This search aims to identify, among 12 crystals that contain silicon, one whose minimum optical phonon frequency equals 75.46 cm⁻¹ within 4.00 cm⁻¹. The minimum optical phonon frequency of each candidate is computed individually with GFN1-xTB in tblite 0.8.0.

Values of mean atomic mass, already available for each candidate, are as follows.

```
candidate          mean atomic mass (u)
Si3Ge2SnC2 (Pmm2)                  46.5
Si4GePbN8 (R3m)                    36.0
Si7Sn (R3)                         39.4
NbSi3C4 (P-4m2)                    28.2
CoSi2 (fluorite)                   38.4
Si4GePbN8 (Pm)                     36.0
Si5Sn3 (Cmm2)                      62.1
SiGe2 (P-3m1)                      57.8
Si3Sn (Fmm2)                       50.7
Si3SnC4 (Amm2)                     31.4
Si5Sn (Cmc2_1)                     43.2
SiGeSn (Cm)                        73.1
```

For crystals that contain silicon, the minimum optical phonon frequency is mostly lower where the mean atomic mass is higher, according to earlier results. This relation informs the selection.

The first crystal taken up is SiGeSn, and its minimum optical phonon frequency is found to be 43.91 cm⁻¹.

To bring the result up, a candidate with a lower mean atomic mass is needed. The next calculation is for Si5Sn3, with a mean atomic mass of 62.1 u, and gives 36.66 cm⁻¹.

The result for Si5Sn3 departs from the expected trend and lies further from the target. This indicates that the mean atomic mass alone does not govern the outcome. The search proceeds nonetheless. Because the result lies below the target, the choice falls on a crystal with a lower mean atomic mass, namely SiGe2 (57.8 u). The calculated value is 54.56 cm⁻¹.

A linear estimate through the last two points indicates a mean atomic mass of about 52.8 u for the target. The remaining candidate nearest to this is Si3Sn, at 50.7 u, which gives 73.64 cm⁻¹.

This satisfies the tolerance, so the crystal is the one sought. The search required four runs in total.